### Selecting from crystals that contain oxygen by density

The aim is to find, among 13 crystals that contain oxygen, a crystal whose density is within 0.2 g/cm³ of 3.4 g/cm³. Each candidate is calculated in turn with PBE in CP2K.

The mean atomic mass of each candidate is already known:

| candidate | mean atomic mass (u) |
|---|---|
| SrTi2PbO6 (P4/mmm) | 48.7 |
| ScAl3O6 (R3) | 22.2 |
| LuYH6O6 (P-6) | 26.1 |
| LaHO2 (P2_1/m) | 43.0 |
| BaSr2MgSi2O8 (P-3m1) | 37.2 |
| TiSiO4 (I4_1md) | 23.3 |
| Sc2TiGeO7 (Cm) | 29.3 |
| TiH2O (P4/mmm) | 16.5 |
| FeAsO4 (Cmcm) | 32.5 |
| Zr2HfWO8 (P-4m2) | 56.1 |
| TiSnO4 (F-43m) | 38.4 |
| TaInO4 (P-4m2) | 60.0 |
| SrCa3O4 (C2/m) | 34.0 |

Earlier results for crystals that contain oxygen show that those with a higher mean atomic mass mostly have a higher density, which guides the choice.

1. LuYH6O6 comes first and gives 5.0 g/cm³.
2. Since the result is too high, we turn to a lower mean atomic mass and take TiH2O (16.5 u). It gives 2.2 g/cm³.
3. A straight line through the last two results puts the target at a mean atomic mass of about 20.6 u. Of those left, ScAl3O6 (22.2 u) comes nearest and gives 3.9 g/cm³.

Based on the results so far and the search rule, the wanted crystal should have a mean atomic mass between 16.5 u and 22.2 u, but none of the untried candidates falls in this range. The closest result was that of ScAl3O6, 3.9 g/cm³.